### Searching crystals that contain lanthanum for a target maximum zone-centre phonon frequency without LO shift

We ask which of 12 crystals that contain lanthanum has a maximum zone-centre phonon frequency without LO shift of 409.99 cm⁻¹, within 20.00 cm⁻¹. We compute the maximum zone-centre phonon frequency without LO shift for one candidate at a time with MACE-MPA-0 in MACE.

We list the candidates together with their known mean atomic masses.

| candidate | structure | mean atomic mass (u) |
|---|---|---|
| La2VRuO6 | P4/mmm | 52.58 |
| LaIr5 | P6/mmm | 183.34 |
| LaCd2Ge2 | P-3m1 | 101.80 |
| LaYAl2O6 | P3m1 | 37.78 |
| La3GeN3O2 | Fmm2 | 62.60 |
| LaInCu2Te2O2 | P4mm | 83.50 |
| La2TaN3O | Immm | 73.83 |
| La3ScAl2O9 | Cmmm | 43.98 |
| LaZn2InAs | P4/nmm | 91.88 |
| LaIrGe3 | I4mm | 109.80 |
| LaCd2SbO6 | R-3 | 58.15 |
| KLaRu2O6 | P4/mmm | 47.61 |

Previous results on crystals that contain lanthanum indicate that the maximum zone-centre phonon frequency without LO shift is mostly lower where the mean atomic mass is higher. The search relies on this trend.

The search begins with KLaRu2O6. Its maximum zone-centre phonon frequency without LO shift is 666.35 cm⁻¹.

The result is too high. We therefore pick a crystal with a higher mean atomic mass: LaZn2InAs, at 91.88 u. It gives 188.87 cm⁻¹.

By a linear estimate, the target corresponds to a mean atomic mass of about 71.38 u. La2TaN3O, at 73.83 u, is the nearest remaining choice. It yields 661.40 cm⁻¹.

We draw a straight line through the last two results. It places the target near a mean atomic mass of 83.43 u. The nearest remaining candidate, LaInCu2Te2O2 at 83.50 u, gives 406.34 cm⁻¹.

It matches 409.99 cm⁻¹ within the tolerance. The search ends after four runs.